To find the strain along [110] under uniaxial stress that gives InSb (zinc blende) a density of 5.544 g/cm³ within 0.004 g/cm³, I ran r2SCAN calculations in the unnamed code. The available settings for runs are 0, +1.2, +2.4 and +3.6 %, and no others.

I started at 0 %, which gives 5.577 g/cm³. The value so far is too high. Since stretching a crystal usually lowers its density, the next run was +1.2 %, which gave 5.544 g/cm³. That is within the tolerance of the target, so the search ends here.